We search 11 crystals that contain oxygen for a Young's modulus of 109 GPa, allowing 4 GPa either way. One candidate at a time, the Young's modulus is calculated with PBEsol in Quantum ESPRESSO 7.5.

Earlier calculations provide the formation energy of every candidate, as listed here.

| candidate | formation energy (eV/atom) |
|---|---|
| CaMgO4 (P2_1/c) | -1.872 |
| Sc2Si2O7 (C2/m) | -3.271 |
| MgIr2O4 (spinel) | -1.043 |
| ScInCu2O4 (P-3m1) | -1.802 |
| BaMg3O4 (Pm-3m) | -2.086 |
| In2Si2O7 (C2/m) | -2.346 |
| Zn3CdO4 (Cm) | -1.325 |
| ZrHfO4 (I-4m2) | -3.537 |
| Ba3CdO4 (Pm-3m) | -2.082 |
| Sc2CdO4 (R3m) | -2.808 |
| Sr2MgSO6 (Fm-3m) | -2.307 |

We can use what earlier results tell us about crystals that contain oxygen. In these, the ones with a higher formation energy mostly have a lower Young's modulus, and this steers the search.

We begin with ZrHfO4, which gives 122 GPa. The result is above the target. We therefore move to a higher formation energy and try Sc2Si2O7 (-3.271 eV/atom), which gives 191 GPa. With Sc2Si2O7 we ended up further from the target, contrary to the rule of thumb. Clearly formation energy does not decide everything, and we continue. We are too high, which points to a crystal with a higher formation energy. With -2.086 eV/atom, BaMg3O4 fits, and it gives 157 GPa. The value lies above the target, so we turn to MgIr2O4, whose formation energy of -1.043 eV/atom is higher. It comes out at 110 GPa. With that, this crystal meets the target of 109 GPa, and no further candidates need checking.